**Screening crystals of space group P2/m that contain sulfur for a target lattice parameter b**

The target was a lattice parameter b of 4.2521 Å, within 0.0300 Å. The candidates were 15 crystals of space group P2/m that contain sulfur. I calculated one at a time, with LDA in SIESTA 5.4.2.

Each candidate's mean atomic mass was already available:

```
candidate     mean atomic mass (u)
NbPtS4                          69
GeSnS4                          53
ZrPtS4                          69
Sb4Se3S3                        82
Pt2Se3S                        110
TiSnS4                          49
TiPtS4                          62
ZrSn3S8                         59
PtWS4                           85
MgSnPb4Se4S2                   113
Pb8Se5S3                       134
HfPtS4                          84
PtSnS4                          74
Cd8Se5S3                        87
ZrTi3S8                         41
```

I chose by mean atomic mass. In earlier results for crystals of space group P2/m that contain sulfur, crystals with a higher mean atomic mass mostly have a larger lattice parameter b.

I started with PtSnS4, which gave 3.6156 Å.

The result was below the target. So I went to a higher mean atomic mass and chose Pb8Se5S3 (134 u). That gave 4.2530 Å.

The answer is Pb8Se5S3, with 4.2530 Å. I needed two runs in total.